This part searches for a value of the biaxial strain in the (001) plane that brings the band gap of TaCuS3 (Pnma) to 0.45 eV. Results within 0.01 eV count as a match. The method is PBEsol, and the program is GPAW. Results can be computed for -1, 0, +1 and +2 %, but not for any other setting.

I started at -1 %. This gives 0.23 eV. The first result, taken at the outermost setting, was under the target. The search can only move one way from there, so 0 % followed, giving 0.33 eV. A linear estimate from the last two runs puts the target near +1.2 %. The closest setting I can use is +1 %. The result there is 0.40 eV. A straight line through the last two runs reaches the target at about +1.7 %. The nearest available setting is +2 %. It gives 0.45 eV. The result matches 0.45 eV within the tolerance. So the search stops after four runs.